Consider Al2S3 (R-3c). Calculations with MACE-MPA-0 in MACE are used to find the share of Al replaced by In at which its shear modulus equals 22.1 GPa, to within 1.0 GPa. The setting cannot be varied freely here, because results can be obtained at 0, 25, 50, 75 and 100 % and at no other values.

A first calculation at 50 % yields 31.6 GPa. That lies too high, but with only one result we cannot yet tell which way to move. A second run at 100 % gives 22.4 GPa. The result is within the tolerance of the target, so we stop here, having made two runs.